A worked example: strain along [11-20] under uniaxial stress and the minimum direct gap of GaSe (P6_3mc)

The task is to find the strain along [11-20] under uniaxial stress at which GaSe (P6_3mc) has a minimum direct gap of 1.614 eV. A result within 0.009 eV counts. We use HSE06@PBE in GPAW. The structures used here were not relaxed with the same method. They had been relaxed with r2SCAN+D3(BJ) first. The available settings are -0.5, 0, +0.5 and +1 %. No values in between can be computed here.

Our starting point is 0 %. There the value is 1.690 eV.

The value is above the target. With a single point we cannot yet see the direction. We try +0.5 %. The result is 1.643 eV.

A linear estimate gives about +0.81 %. We pick +1 %, the closest available setting. The run gives 1.597 eV.

So the available settings are not fine enough. The target of 1.614 eV falls between the results for +0.5 % and +1 %, two neighbours, and both miss. The closer result is for +1 %: 1.597 eV. A linear estimate places the target at about +0.82 %.